The pressure at which Ga2In4Sb3As3 (Amm2) has a volume per atom of 22.60 Å³ (tolerance 0.10 Å³) is determined from a series of PBEsol calculations with VASP. Calculations are available only at 0, 1.5, 3, 4.5 and 6 GPa.

The search begins at 0 GPa with a result of 23.94 Å³. It is known that pressure lowers the volume per atom. As the value so far is too high, the search continued with 1.5 GPa. The result was 23.25 Å³. The straight line through the previous two results meets the target at roughly 2.9 GPa, so the next run is at 3 GPa, the closest setting available. It gives 22.65 Å³. This satisfies the tolerance for the target value 22.60 Å³, and the search ends after three runs.